Which of 9 crystals of four elements has a band gap of 2.633 eV, within 0.100 eV? The band gap is calculated with PBEsol in Quantum ESPRESSO 7.5, one candidate at a time.

For each candidate, the table lists the formation energy obtained in earlier calculations.

```
candidate,structure,formation energy (eV/atom)
LiCdPO4,Pnma,-2.11
Mg2CrMoO8,Amm2,-2.27
Ca2TaBiO6,P2_1/c,-2.53
Mo2Si2CN,Cmmm,0.34
SrLi4Se2Cl2,P4/mmm,-1.54
Ta2NbW3C6,Cm,-0.23
AlGaIn2As4,Pm,-0.27
YSc2Ga3N6,P3m1,-1.03
Ga4In3As5P2,R3m,-0.25
```

For crystals of four elements, earlier results suggest that a higher formation energy usually comes with a smaller band gap, so the choice follows that trend. For Ta2NbW3C6, chosen first, the result is 0.000 eV. Since the value falls short of the target, we turn to a crystal with a lower formation energy, Mg2CrMoO8 (−2.27 eV/atom). Its result is 2.619 eV. With a result this close to 2.633 eV, this crystal is the one looked for, and the search is complete.